### Finding the biaxial strain in the (001) plane that gives YTiGe (P4/nmm) its wanted mean nearest-neighbour distance

The task: find the biaxial strain in the (001) plane that gives YTiGe (P4/nmm) a mean nearest-neighbour distance of 2.820 Å, within 0.003 Å. We use MACE-MPA-0 in MACE. The available runs use -2.4, -1.2, 0, +1.2 and +2.4 %, and nothing lies in between.

The search begins at +2.4 %, which gives 2.848 Å. The current result is too high. Since stretching a crystal usually moves its atoms apart, the next run moves to +1.2 %, which gives 2.833 Å. Drawing a straight line through the last two results, we expect the target at about +0.2 %. The closest setting we can use is 0 %, which yields 2.818 Å. The run at 0 % gives 2.818 Å, which meets the target of 2.820 Å. The search takes three runs.